Finding the thickness of a film with (100) faces that gives TiWSi2 (Imm2) a target surface energy

Problem: find the thickness of a film with (100) faces for which the surface energy of TiWSi2 (Imm2) is 2.134 J/m², within 0.003 J/m². Method: calculations with MACE-MPA-0, carried out in MACE. Calculations can only be carried out at the following settings: 4.6, 6.2, 7.7 and 9.3 Å.

The search begins with a run at 7.7 Å, which gives 2.127 J/m².
The first result falls short of the target. A second point is needed to see the direction, so we calculate at 9.3 Å and get 2.134 J/m².
Since this value lies within the tolerance, no further run is needed.